# Selection by maximum atomic spin moment from crystals of four elements

The search covers 8 crystals of four elements. Maximum atomic spin moment is calculated successively with revPBE in SIESTA until a value within 0.10 μB of 3.46 μB is found. The table lists the mean nearest-neighbour distance of every candidate, taken from earlier calculations.

| candidate | structure | mean nearest-neighbour distance (Å) |
|---|---|---|
| BaSrRu2O6 | Imm2 | 2.14 |
| CoNiPCl | P3m1 | 2.24 |
| TiAlCoPt | Pmmm | 2.65 |
| Sr2MnCoO5 | P4/mmm | 2.08 |
| Ba2VSbO6 | Pm | 2.04 |
| Sr2NbRuO6 | I4/m | 2.14 |
| Ca2NbRuO6 | I4/m | 2.10 |
| LiCrAsI | P3m1 | 2.73 |

In earlier results for crystals of four elements, mean nearest-neighbour distance and maximum atomic spin moment mostly rise together: a larger mean nearest-neighbour distance means a larger maximum atomic spin moment. This informs which candidate is tried.

The search starts with Ba2VSbO6, which gives 0.67 μB.

The result falls short of the target. The next choice, LiCrAsI, has a larger mean nearest-neighbour distance of 2.73 Å and gives 3.44 μB.

This is the crystal being searched for, and the search ends.